At what share of Ti replaced by Ta does the lattice parameter c of Ti2ZnSi (Pmmm) come to 5.49 Å (within 0.01 Å)? To find out, we ran PBEsol calculations in VASP 6.6.1. The available settings are 0, 25, 50, 75 and 100 %, and no others can be run.

The first run, at 50 %, gives 5.52 Å. The value is too high, but one run does not show the direction. We try 0 % next and get 5.46 Å. Drawing a straight line through the last two results puts the target near 25 %. We run the closest setting, 25 %, and get 5.49 Å. This is close enough to the target of 5.49 Å, which ends the search after three runs.